Search among 12 crystals of space group Cm that contain sulfur for a formation energy of -0.8459 eV/atom within 0.0500 eV/atom, calculating one candidate at a time with r2SCAN in VASP. Known mean atomic mass of the candidates:

| candidate | mean atomic mass (u) |
|---|---|
| Ge2BiSbS5 | 70.70 |
| Ag2HgSnSe2S2 | 94.64 |
| BeCd5SeS5 | 67.53 |
| Cd6Te3SeS2 | 100.03 |
| Zn7Te5SeS | 86.19 |
| Cu2GeS3 | 49.32 |
| Hg2TeS | 140.21 |
| Nb5Se3S | 81.50 |
| KPH2SO3 | 19.02 |
| MgCd4HgSe4S2 | 87.88 |
| Sc2AlGaS6 | 37.90 |
| Cd3TeSeS | 95.98 |

The choice is guided by earlier results for crystals of space group Cm that contain sulfur: where the mean atomic mass is higher, the formation energy is mostly higher. Sc2AlGaS6 first: -1.5132 eV/atom. That is too low, so the next candidate has a higher mean atomic mass: Nb5Se3S, with 81.50 u. It gives -0.8566 eV/atom. This is the crystal sought, found after two runs.